Which of 10 crystals that contain bromine has an elastic constant C12 of 17.9 GPa within 3.0 GPa? Candidates are calculated one after the other with PET-OMat-S in UPET 0.3.1.

Values of formation energy for each candidate, from earlier calculations, are listed below.

```
candidate	structure	formation energy (eV/atom)
Ni2PBr	P-4m2	-0.11
Cu3Ag2BrCl4	R3m	-0.50
Cs2NiBrCl5	I4mm	-1.34
Fe2AsBr	R-3m	0.12
Y2ZnP2Br2	R3m	-1.19
MgCuAsBr	P4/mmm	-0.29
Ca4GeBr4	P-43m	-1.42
Li6VBr2Cl6	Fm-3m	-1.75
CsRbSn2Br6	P4/mmm	-1.34
Sr3AsBr3	Pm-3m	-1.93
```

In earlier results for crystals that contain bromine, formation energy and elastic constant C12 mostly increase together. Candidates are chosen accordingly. The search starts with Fe2AsBr, which gives 79.6 GPa. Above target. Next is Ca4GeBr4, with a lower formation energy (−1.42 eV/atom). Result: 18.5 GPa. With this result the target of 17.9 GPa is met. This is the crystal sought.